The target is a mean nearest-neighbour distance of 1.7569 Å for Si3Ge3N8 (Pm), with a tolerance of 0.0030 Å. The setting to be varied is the share of Ge replaced by Zr. All runs use PET-MAD-S 1.6 in UPET. The choice of setting is limited. A run can be made at 0, 33.3, 66.7 and 100 % only.

The first run, at 66.7 %, gives 1.7970 Å.

The result lies too high. A single run cannot tell us the direction. A second run at 100 % gives 1.8242 Å.

The result moved further from the target. The next setting, 33.3 %, lies on the other side. There the value is 1.7756 Å.

A straight line through the two latest results suggests about 8 %. Since 0 % is the nearest setting, we run there. It gives 1.7573 Å.

The target of 1.7569 Å is thus met. The search required four runs.